## Finding a crystal with a chosen Young's modulus among crystals of three elements

Question: which of 11 crystals of three elements has a Young's modulus of 58.01 GPa, within 7.00 GPa? The Young's modulus is calculated one candidate at a time with SevenNet-0 in SevenNet 0.13.0.

Each candidate's volume per atom is already known from earlier calculations, as listed below.

| candidate | structure | volume per atom (Å³) |
|---|---|---|
| MnCoNi6 | P4/mmm | 11.0 |
| Na5In3O4 | I4/mmm | 17.8 |
| Cd2SbBr | P3m1 | 36.2 |
| LiTaO3 | R-3c | 11.0 |
| Mg2Ni2Sn | P4/mbm | 16.6 |
| Fe2NiCu | R-3m | 11.2 |
| YSc2N3 | Immm | 12.6 |
| ScIn3O6 | R-3 | 13.0 |
| TiVGe4 | F222 | 15.5 |
| Fe2Rh2N | P4/mmm | 12.0 |
| ZrVSi4 | P2/c | 14.7 |

Earlier results for crystals of three elements show that those with a larger volume per atom mostly have a lower Young's modulus. This guides the choice of the next candidate.

ScIn3O6 is calculated first and gives 150.79 GPa. Above target. Next is Na5In3O4, with a larger volume per atom of 17.8 Å³: 48.14 GPa. A linear estimate puts the target at a volume per atom of about 17.3 Å³. Mg2Ni2Sn comes nearest with 16.6 Å³ and yields 59.09 GPa. The result is close enough to 58.01 GPa, and the search ends with this crystal.